This entry records a search over share of Pb replaced by Si for PbO2 (rutile). The target is a volume per atom of 11.8 Å³, within 0.3 Å³, and each run is a PBEsol calculation in Quantum ESPRESSO. The available runs cover 0, 25, 50, 75 and 100 % and nothing in between.

I start at 0 % and get 14.1 Å³.

My first run used a setting at one end of the available range, and the value came out too high. That left only the settings on one side. I ran 50 % next, and it gave 10.9 Å³.

From a straight line through the last two runs I expect the target near 36 %, so I go to 25 %, the closest available. The result is 12.4 Å³.

No available setting hits the target of 11.8 Å³ within the tolerance. It lies between the results of 25 % and 50 %, which are next to each other. Of these two, 25 % comes closest, giving 12.4 Å³. By a straight line between them, the target would be reached at about 35 %.

All runs described above are listed below in the order I made them.

```
share replaced (%)	volume per atom (Å³)
0	14.1
50	10.9
25	12.4
```